Out of 8 crystals of space group P6_3/mmc that contain tin, the goal is one with an elastic constant C13 of 21 GPa, within 4 GPa. Candidates are calculated one after another with PBEsol in the unnamed code.

Here are the mean nearest-neighbour distances of the candidates, taken from calculations done before:

| candidate | mean nearest-neighbour distance (Å) |
|---|---|
| Pt2Sn3 | 2.72 |
| Mg2PtSn | 2.70 |
| Zr2SnC | 2.49 |
| Nb2SnC | 2.38 |
| Sn | 2.83 |
| V2SnC | 2.24 |
| ZrNi2Sn | 2.60 |
| MnNiSn | 2.55 |

A rule of thumb from earlier work on crystals of space group P6_3/mmc that contain tin: where the mean nearest-neighbour distance is larger, the elastic constant C13 is mostly lower. This guides the choice here.

For Nb2SnC, the first one tried, the elastic constant C13 is 136 GPa.

To bring the value down, the next candidate needs a larger mean nearest-neighbour distance. That is Sn, with 2.83 Å, which gives 20 GPa.

So this crystal is the one, found after two runs.